**Tuning the minimum direct gap of In2BrN (R3m) by pressure**

Calculations with PBEsol, performed in SIESTA 5.4.2, are used to determine the pressure at which the minimum direct gap of In2BrN (R3m) equals 0.98 eV to within 0.01 eV. Calculations are available only at the following settings: 0, 1, 2 and 4 GPa.

A first calculation is made at 0 GPa and returns 0.68 eV. The initial calculation was made at an extreme setting and produced a value below the target. This leaves only settings on one side, and the search proceeds to 1 GPa, for which the result is 0.77 eV. Drawing a straight line through the two most recent points, one expects the target at roughly 3.3 GPa. The run at 4 GPa, the nearest available setting, gives 0.97 eV. This is within the tolerance around the target, and no further runs are needed. The search required three runs in total.

The complete set of runs, arranged in the order in which they were made, is given in the table below.

| pressure (GPa) | minimum direct gap (eV) |
|---|---|
| 0 | 0.68 |
| 1 | 0.77 |
| 4 | 0.97 |